The task is to identify which of 10 crystals of space group R3m has a band gap of 3.18 eV, within 0.10 eV. The band gap is calculated with r2SCAN in VASP, one candidate at a time. The calculations were performed on structures that had been relaxed with PBEsol beforehand. The mean atomic mass of each candidate is already known and is listed below.

| candidate | mean atomic mass (u) |
|---|---|
| AuSbS2 | 95.71 |
| AlBAs2 | 46.91 |
| AlSbO3 | 39.35 |
| Ge7Se4S3 | 65.75 |
| Ga5Sb4As | 91.06 |
| GeSiC2 | 31.18 |
| GaInBiSb | 128.82 |
| AlB4N5 | 14.03 |
| YZrHCl | 54.15 |
| GeTe | 100.11 |

Earlier results for crystals of space group R3m show that those with a higher mean atomic mass mostly have a smaller band gap. This guides the choice of candidates. The first calculation, for Ga5Sb4As, gives 0.00 eV. This is too low, so a crystal with a lower mean atomic mass is taken next. The choice is AlB4N5, with a mean atomic mass of 14.03 u, and it gives 3.25 eV. This result matches the target within the tolerance, so the crystal is the one being looked for. The search required two runs.